Searching crystals that contain magnesium for a wanted band gap

We search 9 crystals that contain magnesium for a band gap of 1.55 eV, within 0.05 eV. Each candidate needs its own calculation. These use optB86b-vdW in VASP. The atomic positions and cells had already been relaxed with HSE06.

The following table gives the known mean atomic mass of every candidate.

```json
[
  {"candidate": "MgTe", "structure": "R3m", "mean atomic mass (u)": 76},
  {"candidate": "Mg2Cd3S5", "structure": "I-4m2", "mean atomic mass (u)": 55},
  {"candidate": "Mg2Cd3Te5", "structure": "I-4m2", "mean atomic mass (u)": 102},
  {"candidate": "MgInAgSe3", "structure": "Cm", "mean atomic mass (u)": 81},
  {"candidate": "Mg2CdSeS2", "structure": "Cmc2_1", "mean atomic mass (u)": 51},
  {"candidate": "Mg2Cd3Se5", "structure": "I-4m2", "mean atomic mass (u)": 78},
  {"candidate": "Mg6Se5S", "structure": "C2/m", "mean atomic mass (u)": 48},
  {"candidate": "MgCd2Te3", "structure": "Pm", "mean atomic mass (u)": 105},
  {"candidate": "MgZnSe2", "structure": "R3m", "mean atomic mass (u)": 62}
]
```

Earlier results for crystals that contain magnesium show a trend. Those with a higher mean atomic mass mostly have a smaller band gap. We use this to choose the next candidate.

We start with Mg6Se5S. The result is 1.94 eV. This is too high. So we pick a crystal with a higher mean atomic mass: MgZnSe2, with 62 u. It gives 1.56 eV. The value agrees with 1.55 eV within the tolerance. So this crystal is the one we wanted.